Which of 13 crystals that contain molybdenum has a formation energy of −0.368 eV/atom, within 0.030 eV/atom? The candidates are calculated one by one with rSCAN in VASP 6.6.1.

For each candidate, the volume per atom has been obtained in earlier calculations. These values are as follows.

```json
[
  {"candidate": "CrMo7N8", "structure": "P3m1", "volume per atom (Å³)": 9.811},
  {"candidate": "W3Mo2N5", "structure": "P-6m2", "volume per atom (Å³)": 10.107},
  {"candidate": "WMoN2", "structure": "P6_3/mmc", "volume per atom (Å³)": 9.995},
  {"candidate": "Al10WMo", "structure": "P321", "volume per atom (Å³)": 15.101},
  {"candidate": "TiNiWMo", "structure": "F-43m", "volume per atom (Å³)": 14.425},
  {"candidate": "TiMoN2", "structure": "P-6m2", "volume per atom (Å³)": 9.827},
  {"candidate": "IrMo", "structure": "R-3m", "volume per atom (Å³)": 14.862},
  {"candidate": "VMo3", "structure": "Fm-3m", "volume per atom (Å³)": 14.982},
  {"candidate": "WMo2Si6", "structure": "C222", "volume per atom (Å³)": 13.327},
  {"candidate": "Ta2WMo", "structure": "Heusler", "volume per atom (Å³)": 16.674},
  {"candidate": "MoGe2", "structure": "P6_222", "volume per atom (Å³)": 15.043},
  {"candidate": "MoSi3C4", "structure": "P3m1", "volume per atom (Å³)": 10.919},
  {"candidate": "HfMoCN", "structure": "P3m1", "volume per atom (Å³)": 11.097}
]
```

The choice is guided by earlier results for crystals that contain molybdenum, in which those with a larger volume per atom mostly also have a higher formation energy. Starting with TiNiWMo, the calculation gives a formation energy of −0.026 eV/atom. This is too high, so a crystal with a smaller volume per atom is taken next: HfMoCN, whose volume per atom is 11.097 Å³. It gives −0.759 eV/atom. A straight line through the last two results puts the target at a volume per atom of about 12.872 Å³. Of the remaining candidates, WMo2Si6 comes nearest (13.327 Å³), and it gives −0.368 eV/atom. This identifies the crystal sought, after three runs.